Which of 13 crystals of space group P6_3mc has a band gap of 0.53 eV, within 0.08 eV? The band gap is calculated for one candidate at a time with PBE in CP2K.

Known values of mean atomic mass for the candidates are as follows.

```
candidate,mean atomic mass (u)
YAuSn,134.9
La7Pd3,129.2
VAlO4,23.7
GePb2C,124.8
ScGa2N3,37.7
AlIn2N3,49.8
ScVSbP,62.2
NbTlGe2,110.6
Ga2InN3,49.4
MoC,54.0
SiSn,73.4
Al2InN3,35.1
ZnCdSe2,83.9
```

The choice is guided by earlier results for crystals of space group P6_3mc, in which the band gap is mostly smaller where the mean atomic mass is higher. For ScVSbP, the first candidate, the band gap comes out as 0.00 eV. Too low, so the search turns to a lower mean atomic mass, choosing ScGa2N3 (37.7 u), which gives 2.06 eV. A straight line through the last two results puts the target at a mean atomic mass of about 55.9 u. Of those left, MoC comes nearest (54.0 u) and gives 0.00 eV. The last two results, joined by a straight line, point to a mean atomic mass near 49.8 u. Among those left, AlIn2N3 at 49.8 u is closest, and it gives 0.39 eV. To raise the result, Ga2InN3, with a lower mean atomic mass of 49.4 u, is calculated next: 0.47 eV. It is thus the crystal sought, found after five runs.